Selecting a crystal by its degree of spin polarisation near the Fermi level from among crystals of space group R-3m

Calculations with r2SCAN in VASP are used to identify which of 11 crystals of space group R-3m has a degree of spin polarisation near the Fermi level of 100 %, to within 2 %. They are done one candidate at a time. All structures were first relaxed with PBEsol, and the calculations were then performed on them.

The following table gives the known mean atomic mass of every candidate.

```
candidate   mean atomic mass (u)
Co3Ru4                        83
Al3Co2Ni2                     45
CoCu4Ag                       70
Al2Co5                        50
CoNi2Cu2                      61
GdYP2                         77
GdYAs2                        99
GdYSb2                       122
CoNiMo2Si2                    61
MgFeO2                        28
Nb2FePt3                     138
```

Earlier results for crystals of space group R-3m show that those with a higher mean atomic mass mostly have a lower degree of spin polarisation near the Fermi level. This guides the choice of the next candidate.

1. Starting with CoNiMo2Si2, the degree of spin polarisation near the Fermi level is found to be 29 %.
2. This is too low, so a crystal with a lower mean atomic mass is chosen next: MgFeO2, with a mean atomic mass of 28 u. It gives 100 %.

MgFeO2 meets the target with 100 %.